We search 9 crystals that contain chlorine for one with a maximum zone-centre phonon frequency without LO shift of 316.9 cm⁻¹. A deviation of up to 20.0 cm⁻¹ is accepted. Each candidate is calculated in turn with PBE+D3(BJ) in VASP.

We already have the mean nearest-neighbour distance of each candidate from earlier calculations. The values are as follows.

```
candidate  structure  mean nearest-neighbour distance (Å)
Cu2ICl          P4mm                                2.466
CaMgCl4         P2/m                                2.550
ZrTiN2Cl2       Pmm2                                2.208
Mg2BrCl3        P3m1                                2.534
SiAsCl          Ima2                                2.296
LuYCl6            C2                                2.589
ZnCl2         Pna2_1                                2.284
BeBrCl          Pbam                                2.081
ScNbP2Cl2         Pm                                2.481
```

Earlier results for crystals that contain chlorine show a pattern. Those with a larger mean nearest-neighbour distance mostly have a lower maximum zone-centre phonon frequency without LO shift. This guides our choice among them.

Mg2BrCl3 is the first candidate. It gives a maximum zone-centre phonon frequency without LO shift of 381.1 cm⁻¹.

Since the result is too high, the next candidate has a larger mean nearest-neighbour distance. It is LuYCl6, whose mean nearest-neighbour distance is 2.589 Å. The calculation gives 265.0 cm⁻¹.

By a straight line through the last two results, the target lies near a mean nearest-neighbour distance of 2.564 Å. We take CaMgCl4, whose mean nearest-neighbour distance of 2.550 Å is closest among those left. It gives 322.4 cm⁻¹.

The value meets the target of 316.9 cm⁻¹. The search ends with this crystal.